This section looks for one among 10 point defects in crystals that contain phosphorus with a change in volume per atom of −3.26 %, within 0.20 %. Candidates are calculated one at a time with GFN1-xTB in tblite 0.8.0.

The following table collects known values. It lists the distance to the site's neighbours of each candidate, as found in earlier calculations.

| candidate | crystal structure | defect | mean distance to neighbours (Å) |
|---|---|---|---|
| Al2Ga2As3P | P-4m2 | Se-doped, cell of 32 atoms | 2.474 |
| AlP | Imm2 | Se-doped, −1% biaxial strain in the (110) plane, cell of 32 atoms | 2.504 |
| In6SbAs2P3 | P3m1 | Te-doped, cell of 36 atoms | 2.849 |
| Al4AsP3 | R3m | Te-doped, cell of 32 atoms | 2.637 |
| AlIn6As2P5 | R3m | 5.56% Si | 2.268 |
| Al5As2P3 | I-4m2 | Zn-doped, cell of 50 atoms | 2.544 |
| Al3Ga2As3P2 | Cm | 16.7% Si | 2.342 |
| AlGaIn2P4 | P-4m2 | 25% Sn | 2.591 |
| Al2Ga5As6P | R3m | Te-doped, cell of 42 atoms | 2.746 |
| Al3As2P | Imm2 | C-doped, cell of 30 atoms | 2.048 |

For point defects in crystals that contain phosphorus, a larger distance to the site's neighbours mostly goes with a larger change in volume per atom. The search uses this as a guide. The search starts with Te-doped In6SbAs2P3. It gives 1.71 %. Since this is too high, AlIn6As2P5 with 5.56% Si is chosen next. Its distance to the site's neighbours, 2.268 Å, is smaller. It gives −1.33 %. The result is too high. The next candidate is C-doped Al3As2P, with a smaller distance to the site's neighbours of 2.048 Å. It gives −3.23 %. That matches the target. No further crystal needs to be checked.